A search over crystals of the CsCl type for a set quasiparticle mass enhancement

We have 12 crystals of the CsCl type. We look for one with a quasiparticle mass enhancement of 1.13, within 0.05. Each candidate is calculated separately with PBEsol+DMFT, using w2dynamics. Before these calculations, the structures had been relaxed with r2SCAN. DMFT describes the paramagnet at 600 K.

From earlier calculations, each candidate has a known maximum lasting d-shell moment. The table gives them.

\begin{tabular}{lr}
\hline
candidate & max. lasting moment of a d shell (μB) \\
\hline
AgRu & 0.534 \\
TaV & 0.507 \\
NbPt & 0.280 \\
FeSi & 0.119 \\
ScCo & 0.187 \\
CoSi & 0.263 \\
VRe & 0.075 \\
GaRu & 0.159 \\
AuPd & 0.042 \\
TiPt & 0.265 \\
CoMo & 1.021 \\
CoCu & 1.229 \\
\hline
\end{tabular}

Earlier results for crystals of the CsCl type show that those with a larger maximum lasting d-shell moment mostly have a larger quasiparticle mass enhancement. We use this to choose the next candidate.

1. For AgRu, the first candidate, we get 1.50.
2. We are too high. A crystal with a smaller maximum lasting d-shell moment should help. NbPt has 0.280 μB and gives 1.16.

This is the crystal sought. We found it after two runs.